## Locating a wanted minimum direct gap among crystals that contain selenium

I ask which of 12 crystals that contain selenium has a minimum direct gap of 1.89 eV, within 0.07 eV, and calculate the minimum direct gap for one candidate at a time with HSE12 in VASP 6.6.1. The structures used here had been relaxed beforehand with r2SCAN, not with the method of the calculations themselves.

Each candidate's mean atomic mass is given below. These values are known before the search starts.

| candidate | structure | mean atomic mass (u) |
|---|---|---|
| MgCu2SiSe3S | Cm | 56.06 |
| Ag3PSe4 | Pmn2_1 | 83.81 |
| CuBSe2 | I-42d | 58.07 |
| Li2MgSiSe3S | Cm | 41.91 |
| RhPSe | P2_13 | 70.95 |
| MgAu2SiSe3S | Cm | 89.41 |
| Al2CuAsSe2 | I-4m2 | 58.40 |
| HgSe | wurtzite | 139.78 |
| ZrHf3Se8 | P2/m | 104.87 |
| Cu2ZnSnSe4 | I-42m | 78.38 |
| ZrZnCu2Se4 | I-42m | 74.95 |
| In4CdP4Se | R3m | 77.46 |

The choice is guided by a trend seen earlier for crystals that contain selenium. Where the mean atomic mass is higher, the minimum direct gap is mostly smaller.

The first candidate is MgCu2SiSe3S, and its minimum direct gap comes out as 2.60 eV. To bring the value down I take ZrZnCu2Se4, whose mean atomic mass of 74.95 u is higher. It yields 2.16 eV. The linear estimate through the last two points is a mean atomic mass of 86.54 u. The nearest candidate still open is Ag3PSe4, with 83.81 u. The result is 1.90 eV. The search is complete after three runs, since this is the crystal sought.